Setting the density of Ga4TeSe3 (P3m1) with the pressure: a worked example

We want the density of Ga4TeSe3 (P3m1) to equal 5.61 g/cm³, within 0.02 g/cm³. The setting we vary is the pressure. Each run is a PBE+D3(BJ) calculation in GPAW 26.7.0. Only the following settings can be chosen for a run: 0, 1, 2, 3 and 4 GPa.

The first run is at 0 GPa. It gives 5.15 g/cm³.

The current value is too low. Here the physics helps, since pressure raises the density. The next setting is therefore 2 GPa. It gives 5.45 g/cm³.

Let us use a straight line through the last two results. It suggests about 3.1 GPa. The closest setting we can run is 3 GPa. The result there is 5.57 g/cm³.

The direction was correct, but the step was too small. So we try 4 GPa. The result is 5.67 g/cm³.

Between 3 GPa and 4 GPa there are no more settings to try. The target of 5.61 g/cm³ sits between their two results. Both results fall outside the tolerance. We report 3 GPa as the closest, with 5.57 g/cm³. A straight line through both results meets the target near 3.4 GPa.